Aim: find which of 15 gold-doped crystals has a substitution energy of 12.5 eV, within 0.5 eV. The substitution energy is calculated with PBEsol in the unnamed code, one candidate at a time. The distance to the site's neighbours of every candidate is known from earlier calculations:

| candidate | crystal structure | defect | mean distance to neighbours (Å) |
|---|---|---|---|
| ZnCdSi2As4 | I-4 | Au-doped, cell of 64 atoms | 2.51 |
| Si2N2O | Cmc2_1 | Au-doped, cell of 40 atoms | 2.04 |
| TiO2 | I4_1/amd | Au-doped, cell of 30 atoms | 2.04 |
| CaPd5 | P6/mmm | Au-doped, cell of 36 atoms | 2.69 |
| Ta2O5 | Cmmm | Au-doped, cell of 28 atoms | 1.98 |
| Mg2Pd3O8 | P6_3mc | Au-doped, cell of 26 atoms | 2.11 |
| Th8Cd3Cu | P422 | Au-doped, cell of 24 atoms | 2.82 |
| Pd | fcc | Au-doped, cell of 27 atoms | 2.76 |
| MoP2 | Cmc2_1 | Au-doped, cell of 36 atoms | 2.58 |
| Al6CoNiCu2 | P3m1 | Au-doped, cell of 30 atoms | 2.65 |
| CdSe | zinc blende | Au-doped, cell of 32 atoms | 2.56 |
| Cu3Pd | Cu3Au type | Au-doped, cell of 32 atoms | 2.61 |
| Ca2SnO4 | Pbam | Au-doped, cell of 28 atoms | 2.15 |
| Ge2Sn4Te3Se3 | Pm | Au-doped, cell of 24 atoms | 2.93 |
| FeNi3 | Cu3Au type | Au-doped, cell of 32 atoms | 2.55 |

The choice uses a trend seen before in gold-doped crystals. Crystals of this kind with a larger distance to the site's neighbours mostly have a lower substitution energy. Run 1 is for Au-doped Pd. It gives -0.2 eV. Below the target. Next candidate: Au-doped Ta2O5, with a smaller distance to the site's neighbours of 1.98 Å. Result: 12.2 eV. This crystal meets the target. The search is complete.